Biaxial strain in the (0001) plane as a handle on the volume per atom of NiCu3Pt2 (P-3m1)

The task is to find the biaxial strain in the (0001) plane that brings the volume per atom of NiCu3Pt2 (P-3m1) to 13.230 Å³, within 0.030 Å³, using MACE-MPA-0 in MACE 0.3.16. Before guessing, remember that the setting can only be -2, -1, 0, +1 and +2 %, because those are the runs we are able to do.

Our first run is at 0 %, and it returns 13.383 Å³. So far the result is too high. We know that stretching a crystal usually gives it more volume. That points us to -2 %, which comes out at 13.067 Å³. A linear estimate from the last two runs points to about -1.0 %. Taking the nearest available setting, -1 %, we get 13.226 Å³. That is within the tolerance, so we stop.

Here are all the runs from above, listed in the order they were done.

```
strain (%)  volume per atom (Å³)
0                         13.383
-2                        13.067
-1                        13.226
```